Tuning the biaxial strain in the (0001) plane to reach a chosen volume per atom for ZrHfAl4C5 (R3m)

Task: find the biaxial strain in the (0001) plane that gave ZrHfAl4C5 (R3m) a volume per atom of 12.22 Å³, to within 0.03 Å³. The calculations were done with SevenNet-0 in SevenNet. The available settings were 0, +1, +2 and +3 %, and no calculations were made between or beyond them.

Starting at +3 %, we found 12.63 Å³.

At this stage the value was too high. It is known that stretching a crystal usually gives it more volume. The search therefore continued with +1 %, and the result was 12.24 Å³.

This was within the tolerance of the target, and the search ended after two runs.